**Finding the pressure at which LaNbO4 (C2/c) reaches a target Poisson's ratio**

The Poisson's ratio of LaNbO4 (C2/c) depends on the pressure. Using PBEsol in VASP 6.6.1, we search for the setting that brings it to 0.328, within 0.001. Only the settings 0, 4, 8 and 12 GPa can be used in the calculations.

We begin at 0 GPa and obtain 0.314. An extreme setting was tried first. Its result falls short of the target, which leaves settings on one side only. Next: 8 GPa, with 0.328. This result lies within the tolerance of the target, and the search ends here.